## Finding the biaxial strain in the (010) plane that gives Ga3Cd5 (Pmmm) a specified mean nearest-neighbour distance

For Ga3Cd5 (Pmmm), the biaxial strain in the (010) plane is sought at which the mean nearest-neighbour distance equals 2.9772 Å within a tolerance of 0.0030 Å. The calculations are done with PET-MAD-S 1.6 in UPET 0.3.1. Calculations can be carried out only at the following settings: 0, +1, +2 and +3 %.

The initial calculation at +1 % yields 2.9973 Å. The result so far is too high, and since stretching a crystal usually moves its atoms apart, the setting 0 % is the appropriate next step. It gives 2.9769 Å.

This is within the tolerance, and the search ends here. Interpolated between the runs, the value 2.9772 Å itself lies at about +0.01 %.